K4Na4SiGe3As8 (C2): the volume per atom as a function of the biaxial strain in the (001) plane

The task is to determine the biaxial strain in the (001) plane that brings the volume per atom of K4Na4SiGe3As8 (C2) to 27.976 Å³ ± 0.050 Å³, by calculations with PET-OMat-S in UPET. The accessible settings are limited to -3.6, -2.4, -1.2 and 0 %.

Run one is made at 0 % and gives 29.029 Å³. It is established that stretching a crystal usually gives it more volume. With the value so far too high, the search continues at -1.2 %. The result is 28.676 Å³. A linear estimate from the last two results puts the target near -3.6 %. The closest setting available, -3.6 %, gives 27.994 Å³. This is within the tolerance, and the search ends.